The task is to find, among 10 crystals of space group I-42m that contain selenium, one whose lattice parameter a equals 6.52 Å within 0.04 Å. Each candidate is calculated in turn with SevenNet 0.13.0 at the SevenNet-l3i5 level. Known values of the mean atomic mass are given for all candidates in the following table.

| candidate | mean atomic mass (u) |
|---|---|
| FeCu2GeSe4 | 71.43 |
| Al4SeCN2 | 28.37 |
| TiCdCu2Se4 | 75.41 |
| Cu2ZnSnSe4 | 78.38 |
| CdCu2SnSe4 | 84.26 |
| TiFeCu2Se4 | 68.34 |
| HfSn3Se8 | 97.20 |
| GaInCu2Se4 | 78.44 |
| ZrHf3Se8 | 104.87 |
| ZrCdCu2Se4 | 80.83 |

In earlier results for crystals of space group I-42m that contain selenium, the mean atomic mass and the lattice parameter a mostly rise together: a higher mean atomic mass is accompanied by a larger lattice parameter a. The choice of candidates follows this trend.

A first calculation is made for TiFeCu2Se4, giving 5.61 Å. Too low a value calls for a higher mean atomic mass, and ZrHf3Se8, with 104.87 u, is calculated next, yielding 6.55 Å. Accordingly, ZrHf3Se8 is the crystal sought, its value of 6.55 Å meeting the target of 6.52 Å.